Matching a wanted electron affinity within films that contain iodine

I looked for a crystal among 11 films that contain iodine whose electron affinity is 4.78 eV to within 0.10 eV, computing one at a time with r2SCAN in VASP 6.6.1.

Previous calculations provide the band gap for each candidate, listed below.

| candidate | crystal structure | film | band gap (eV) |
|---|---|---|---|
| Cs2SnI6(111) | Fm-3m | 13.3 Å | 0.718 |
| CsBaI3(010) | Pnma | 10.5 Å | 4.182 |
| Ca3H2I4(100) | I4/mmm | 17.9 Å | 3.133 |
| Ca2PI(11-20) | R-3m | 4.3 Å | 1.989 |
| TlPbI3(110) | Cmcm | 13.1 Å | 2.688 |
| Cs2ZrI6(111) | Fm-3m | 20.0 Å | 2.168 |
| RbI(001) | – | 8 Å, Rb at the surface | 4.511 |
| Cd2P3I(001) | C2/c | 3.7 Å | 1.495 |
| BiSI(010) | Pnma | 8.3 Å | 2.407 |
| Cs2PdI6(100) | I4/mmm | 13.3 Å | 0.724 |
| Rb2SiI5Br(100) | I4mm | 11.8 Å | 0.727 |

For films that contain iodine, previous calculations show band gap and electron affinity mostly moving in opposite directions: a larger band gap, a smaller electron affinity. The choice follows from that. Starting with Ca2PI(11-20): 2.07 eV. Too low. A smaller band gap should help, so the next candidate is Cs2PdI6(100), with a band gap of 0.724 eV. It gives 5.45 eV. Joining the last two results by a straight line, the target falls at a band gap of about 0.975 eV. Next is Rb2SiI5Br(100), at 0.727 eV: 5.16 eV. Since the value is too high, the next candidate is Cd2P3I(001), whose band gap is larger (1.495 eV). Result: 3.47 eV. The search stops here with no candidate found. Both the data so far and the guiding rule point to a band gap between 0.727 eV and 1.495 eV. No untried crystal has one in that range. The closest after four runs was the value for Rb2SiI5Br(100), 5.16 eV.